For Li4TaCo3O8 (R-3m), the aim is a mean nearest-neighbour distance of 2.0260 Å, within 0.0007 Å, and the quantity to be varied is the strain along [0001] under uniaxial stress. The calculations were carried out at the PBEsol level in VASP. Calculations are, however, available only at -4.5, -3, -1.5 and 0 %, so the answer must be drawn from these settings alone.

Starting at -1.5 %, one obtains 2.0213 Å.

Because stretching a crystal usually moves its atoms apart, a value that is too low indicates which side of the range to explore. The next run, at 0 %, yields 2.0260 Å.

This falls within the tolerance, and the search concludes after two runs.